At which biaxial strain in the (001) plane does the strain normal to the plane of La4ZnHgSe8 (I-4) come to 0.935 %, within 0.200 %? Calculations with PET-OMat-S, performed in UPET, are used to answer this. Only the following settings can be evaluated: -2, -1, +1 and +2 %.

At +1 %, the initial run gives -1.030 %. At this stage the result is too low. It is known that a crystal that is stretched in a plane usually gets thinner across it. The search therefore moves to -1 %, where the value is 1.025 %.

The result agrees with the target of 0.935 % within the tolerance, so no further runs are needed. If interpolated between the runs, exactly 0.935 % would correspond to approximately -0.91 %.